**Searching crystals of space group Imm2 that contain sulfur for a chosen longitudinal speed of sound**

We look for a longitudinal speed of sound of 5.26 km/s, within 0.09 km/s, among 10 crystals of space group Imm2 that contain sulfur. Each candidate is calculated separately. The method is PET-OMAD-S, the program UPET 0.3.1.

Earlier calculations give the mean nearest-neighbour distance of each candidate. The table below lists them.

| candidate | mean nearest-neighbour distance (Å) |
|---|---|
| ZnCd4Se2S3 | 2.47 |
| Mg3Se2S | 2.49 |
| MgAl2In2CdS8 | 2.46 |
| Zn3SeS2 | 2.34 |
| Mg3SeS2 | 2.46 |
| Cd3TeSeS | 2.62 |
| Hg3SeS2 | 2.56 |
| Cd2HgSe2S | 2.59 |
| Hg5Te4S | 2.70 |
| Cd3SeS2 | 2.54 |

Earlier results for crystals of space group Imm2 that contain sulfur show a pattern. Those with a larger mean nearest-neighbour distance mostly have a lower longitudinal speed of sound. We use this to choose the next candidate.

1. The search begins with Mg3Se2S, which gives 4.76 km/s.
2. The value is below the target. Next comes MgAl2In2CdS8, whose mean nearest-neighbour distance is smaller at 2.46 Å. The result is 5.31 km/s.

It is within the tolerance, so the search ends with this crystal.